# Crystals that contain gold screened for a target maximum zone-centre phonon frequency without LO shift

Out of 12 crystals that contain gold, one with a maximum zone-centre phonon frequency without LO shift of 177 cm⁻¹ is wanted, within 40 cm⁻¹. The maximum zone-centre phonon frequency without LO shift of each candidate is calculated separately, with PBE+D3(BJ) in VASP 6.6.1. Earlier calculations give the volume per atom of each candidate, as listed below.

```
candidate,volume per atom (Å³)
Au2IBr (I4_1md),30.82
LiAu (CsCl type),14.13
Au2SO4 (Fddd),16.45
CsAu (CsCl type),38.30
CuAuO4F2 (C2),13.31
LuAu (CsCl type),21.28
GaAuBr4 (C2/m),28.69
Au2ICl (P4mm),25.14
AuCl (P4_2/ncm),24.61
ScAuCl4 (C2/m),26.05
AuBiAsI (R3m),33.51
AuSbS2 (P4mm),21.53
```

In earlier results for crystals that contain gold, the volume per atom and the maximum zone-centre phonon frequency without LO shift mostly move in opposite directions, so that a larger volume per atom tends to mean a lower maximum zone-centre phonon frequency without LO shift. The candidates are picked with this in mind.

We start with AuSbS2, which gives 319 cm⁻¹. That is too high. A candidate with a larger volume per atom is needed, so Au2ICl (25.14 Å³) comes next and gives 180 cm⁻¹. With this result, the search for a crystal near 177 cm⁻¹ is complete.